The volume per atom of CoRu (Cm) as a function of strain along [001] under uniaxial stress, with a search for a target value

I look for the strain along [001] under uniaxial stress at which the volume per atom of CoRu (Cm) comes to 12.161 Å³, within 0.020 Å³, using PET-OMat-S in UPET. Runs were possible only at -4.5, -3, -1.5 and 0 %, so the answer is limited to these settings.

The run at -4.5 % comes first and gives 11.960 Å³. Because stretching a crystal usually gives it more volume and the current value is too low, the next setting to try is -3 %. It gives 12.059 Å³. A linear estimate gives about -1.5 %. The nearest setting to that is -1.5 %, where the result is 12.163 Å³. With this, the search is done. The result is within the tolerance, and it took three runs.

Here is the complete set of runs, in the sequence in which I performed them.

| strain (%) | volume per atom (Å³) |
|---|---|
| -4.5 | 11.960 |
| -3 | 12.059 |
| -1.5 | 12.163 |